The aim is to find, among 12 crystals of space group R-3m that contain nitrogen, one whose density of states near the Fermi level comes to 0.20 states/eV per atom, within 0.01 states/eV per atom. I ran r2SCAN in VASP for one candidate at a time. Earlier calculations give the volume per atom for all candidates. I list them below.

| candidate | volume per atom (Å³) |
|---|---|
| Hf5C2N3 | 11.882 |
| Ti4CN3 | 9.684 |
| CdSiN2 | 15.565 |
| TaNb3N4 | 10.727 |
| Zr2Nb2CN3 | 11.628 |
| Ti3Nb2N5 | 10.013 |
| Zr2Ti2C3N | 11.471 |
| Zr2Mo2C3N | 11.556 |
| Pb2BrN | 23.855 |
| TiMoN2 | 9.791 |
| Nb3Ru2N5 | 10.361 |
| Zr2Hf3N5 | 11.732 |

For crystals of space group R-3m that contain nitrogen, the earlier data suggest a pattern: the volume per atom and the density of states near the Fermi level mostly move in opposite directions. So when I needed a lower density of states near the Fermi level, I looked at candidates with a larger volume per atom. The first candidate was Nb3Ru2N5. Its density of states near the Fermi level came out as 0.29 states/eV per atom. Since the result was too high, the next candidate needed a larger volume per atom. I chose Zr2Hf3N5, with 11.732 Å³, and got 0.32 states/eV per atom. Here Zr2Hf3N5 went the wrong way, contrary to the rule of thumb. Clearly more than the volume per atom matters, and I went on from there. To bring the value down, I turned to a crystal with a larger volume per atom. That was CdSiN2, at 15.565 Å³, which gave 0.16 states/eV per atom. That is too low, so I moved to a crystal with a smaller volume per atom: Hf5C2N3, at 11.882 Å³. It gave 0.21 states/eV per atom. With this result within the tolerance, the search is over after four runs, and this is the crystal I was after.